The target is a band gap of 2.5 eV with a tolerance of 0.1 eV, among 9 crystals that contain tin. Calculations use PBE in SIESTA, one candidate at a time. The geometries come from a prior relaxation with PBEsol.

The mean atomic mass of each candidate is already known:

| candidate | mean atomic mass (u) |
|---|---|
| SiGeSnN4 (Pm) | 39.35 |
| VGe2Sn (Pmm2) | 78.73 |
| Sr2SnO4 (I4/mmm) | 51.14 |
| In3Ni2Au2Sn3 (P3m1) | 121.19 |
| Sr2HfSnO6 (P4/mmm) | 56.84 |
| AgAu2Sn (R3m) | 155.13 |
| HfSnO4 (Cmmm) | 60.20 |
| Hf3Si2Ge2SnO16 (P1) | 46.32 |
| GeSn (P3m1) | 95.67 |

Among crystals that contain tin, a higher mean atomic mass has mostly gone with a smaller band gap in earlier results, and the search uses this.

The search starts with Sr2SnO4, which yields 2.8 eV. This is too high, so the next candidate has a higher mean atomic mass: HfSnO4, at 60.20 u. It gives 2.2 eV. By a linear estimate, the target corresponds to a mean atomic mass of about 55.67 u. The next candidate is Sr2HfSnO6, nearest at 56.84 u, which gives 2.6 eV. That matches the target of 2.5 eV, and the search among the crystals stops here.